The aim here is to find the share of P replaced by Sb at which Ga5AsP4 (I-4) has a volume per atom of 22.842 Å³, within 0.300 Å³, using PET-OMat-S+D3(BJ) calculations in UPET. The permitted settings are fixed at 0, 25, 50, 75 and 100 %, and no other values can be requested.

Starting at 25 % gives a value of 22.186 Å³. The value is below the target. With only one point, the direction is not yet known, so the next run is at 75 %, giving 25.621 Å³. With the target bracketed by 25 % and 75 %, the search continues at 50 %. The result is 23.840 Å³. The workflow reports no suitable setting. The target, 22.842 Å³, falls between the results of the adjacent settings 25 % and 50 %, and neither is within the tolerance. 25 % is the closer, giving 22.186 Å³. A linear estimate puts the crossing at about 35 %.

The table below lists every run described above, in the order in which it was carried out.

```
share replaced (%)  volume per atom (Å³)
25                                22.186
75                                25.621
50                                23.840
```